The task is to find, among 13 crystals of space group Pmm2 that contain phosphorus, a crystal with a shear modulus of 25.6 GPa within 0.7 GPa. We calculate one candidate after another with PET-OMAD-S, using UPET.

Earlier calculations give the formation energy of each candidate, as listed below.

| candidate | formation energy (eV/atom) |
|---|---|
| Al4GaInAs4P2 | -0.40 |
| Al4BiSbP2 | -0.21 |
| B4SbAs2P | 0.01 |
| GaInSbP | -0.13 |
| In8SbAs6P | -0.17 |
| Ga3InSbP3 | -0.24 |
| AlIn3Sb3P | -0.09 |
| In4As3P | -0.20 |
| Al3InAs3P | -0.39 |
| AlGa3SbP3 | -0.31 |
| GaBiSbP | 0.08 |
| In4Sb3P | -0.08 |
| AlTlAsP | -0.12 |

Among crystals of space group Pmm2 that contain phosphorus, a higher formation energy mostly goes with a lower shear modulus, according to earlier results. This guides which candidate I pick next.

Our first calculation treats Al4BiSbP2 and gives a shear modulus of 29.6 GPa. With the result above the target, we turn to a higher formation energy. The candidate In4As3P has a formation energy of -0.20 eV/atom and gives 26.6 GPa. This is above the target, so we pick a crystal with a higher formation energy next: GaInSbP, with a formation energy of -0.13 eV/atom. It gives 25.3 GPa. This ends the search: GaInSbP gives 25.3 GPa, close enough to the target, after three runs.